Search over 8 crystals of space group P3m1 that contain phosphorus for a minimum direct gap of 1.49 eV, within 0.03 eV. Method: WC. Program: Quantum ESPRESSO. One candidate per run.

Known formation energy, taken from earlier calculations, per candidate:

```
candidate  formation energy (eV/atom)
LuAlP2                        -0.6948
GaBP2                         -0.1497
LaAlP2                        -0.6084
BaMg2AsP                      -0.9651
SrMg2AsP                      -0.9853
ScAlP2                        -0.7092
CaMg2AsP                      -0.9730
AlInAsP                       -0.3372
```

For crystals of space group P3m1 that contain phosphorus, earlier results indicate that the minimum direct gap is mostly smaller where the formation energy is higher. The search uses this to decide which candidate to try.

SrMg2AsP is calculated first. It gives 1.83 eV.

Above the target. A higher formation energy is needed, so ScAlP2 comes next, with -0.7092 eV/atom. Its result is 1.73 eV.

Too high. Next is a crystal with a higher formation energy, LaAlP2 at -0.6084 eV/atom. Result: 0.86 eV.

A straight line through the last two results puts the target at a formation energy of about -0.6814 eV/atom. Of the candidates left, LuAlP2 comes nearest, with -0.6948 eV/atom. It gives 1.72 eV.

No match found. Going by the results so far and the search rule, the wanted crystal should have a formation energy from -0.6948 eV/atom to -0.6084 eV/atom. No untried candidate has a formation energy in this range. The closest result was 1.72 eV, for LuAlP2.